LiSbTe2 (R-3m): adjusting biaxial strain in the (0001) plane to obtain a required mean nearest-neighbour distance

For LiSbTe2 (R-3m), the question is which biaxial strain in the (0001) plane yields a mean nearest-neighbour distance of 3.029 Å, within 0.003 Å. The answer is sought through PBE calculations performed with VASP. Results can be obtained at -3, -2, -1 and 0 %. Intermediate or additional settings are not available.

The search begins at −3 %, which gives 3.007 Å. At this stage the result is too low. It is known that stretching a crystal usually moves its atoms apart. The search therefore moves to −2 %, where the value is 3.021 Å.

A straight line through the last two runs reaches the target at about −1.4 %. The nearest available setting, −1 %, gives 3.034 Å. Between −2 % and −1 %, two neighbouring settings, the result passes through the target of 3.029 Å. Neither setting, however, gives a value within the tolerance, so the search finds no match. The nearest value is 3.034 Å, obtained with −1 %. Interpolating linearly gives an estimate of about −1.4 % for the target.

The runs described above are collected in the table that follows, ordered as they were performed.

```json
[
  {"strain (%)": -3, "mean nearest-neighbour distance (Å)": 3.007},
  {"strain (%)": -2, "mean nearest-neighbour distance (Å)": 3.021},
  {"strain (%)": -1, "mean nearest-neighbour distance (Å)": 3.034}
]
```